Among 12 crystals of three elements, one with a band gap of 2.4 eV, within 0.1 eV, was to be found. Candidates were calculated one at a time with HSEsol in VASP 6.6.1. The calculations were done on structures that had previously been relaxed with PBEsol.

The candidates are listed below together with their mean atomic mass, known from before.

```
candidate                  mean atomic mass (u)
ZrBeSi (P6_3/mmc)                         42.77
CdPb3S4 (R-3m)                           107.78
Zr3Si3N8 (P-6)                            33.57
BaFeO3 (cubic perovskite)                 48.23
AlIn3N4 (P3m1)                            53.43
Al5CuO8 (Pmna)                            23.32
MoSeO (P4/nmm)                            63.64
Si2Ge3Sn3 (Cm)                            78.77
MgHgS2 (P4/mmm)                           72.25
GaInS2 (Pmn2_1)                           62.17
HfWO4 (P4/mmm)                            71.05
TiGe3O8 (P3m1)                            32.81
```

Earlier results for crystals of three elements show that those with a higher mean atomic mass mostly have a smaller band gap, and this was used to guide the choice of candidates.

The first calculation was done for ZrBeSi and gave a band gap of 0.0 eV. Too low, so the search moved to a lower mean atomic mass, choosing Al5CuO8 at 23.32 u. It gave 2.3 eV. The target of 2.4 eV is met within the tolerance, so this crystal is the one that was sought.